**Which pressure brings the mean nearest-neighbour distance of LaRu3Si2 (P6/mmm) to a set value?**

You vary the pressure for LaRu3Si2 (P6/mmm) until its mean nearest-neighbour distance comes to 2.562 Å within 0.003 Å. The calculations run in VASP with PBE. For this task, you pick your runs from 0, 4, 8 and 12 GPa and from nothing else.

You start at 0 GPa and obtain 2.579 Å. So far the result is too high. We know that pressure usually brings the atoms closer together. This tells us which side to search, and the next run uses 8 GPa, which gives 2.544 Å. A linear estimate from the last two runs points to about 3.9 GPa. You take the closest setting, 4 GPa, and get 2.561 Å. That meets the target within the tolerance. The search ends here, after three runs.